# The biaxial strain in the (001) plane needed for a target in-plane stress in ScN (rock salt)

Goal: find the biaxial strain in the (001) plane that brings the in-plane stress of ScN (rock salt) to -16.490 GPa, give or take 1.000 GPa. Method: PBE, code: VASP 6.6.1. Only -3, -1.5, +1.5 and +3 % are available as settings for a run.

Starting point: +3 %, which gives 10.733 GPa.

Our last value was too high, and since more stretching needs more tensile stress, we know where to look next. The run at +1.5 % gives 5.890 GPa.

Going further in the same direction, we run at -1.5 % and obtain -7.158 GPa.

A straight line through the last two runs reaches the target at about -3.6 %. The nearest setting we can use is -3 %, and it gives -15.825 GPa.

That meets the target of -16.490 GPa within the tolerance, so no further runs are needed.